For Cd6Te5Se (P31m), we search for the share of Cd replaced by Mg that brings the lattice parameter c to 7.385 Å within 0.010 Å. Each run is a PET-OMat-S calculation in UPET. Keep in mind that calculations can be run only at 0, 16.7, 50, 83.3 and 100 %, so the answer has to be one of these settings.

We start at 16.7 % and obtain 7.554 Å. Too high so far. We need a second point to see the trend, and a run at 83.3 % gives 7.427 Å.

The result moved toward the target without reaching it. Going further, to 100 %, gives 7.385 Å. That is close enough to the target of 7.385 Å, and the search stops after three runs.